**Finding the pressure that gives La2ScAlO6 (P4/mmm) a chosen volume per atom**

At which pressure does the volume per atom of La2ScAlO6 (P4/mmm) reach 11.042 Å³, within 0.060 Å³? Calculations with PET-OMAD-S in UPET answer this. Calculations are available only at 0, 5, 10 and 20 GPa.

The first run, at 0 GPa, gives 12.160 Å³. So far the value was too high. The search moved to 10 GPa because pressure lowers the volume per atom. This run gave 11.487 Å³. By a linear estimate, the target lies at about 16.6 GPa. The run is made at 20 GPa, the nearest possible setting. It yields 11.006 Å³. The result lies within the tolerance. No further runs were needed.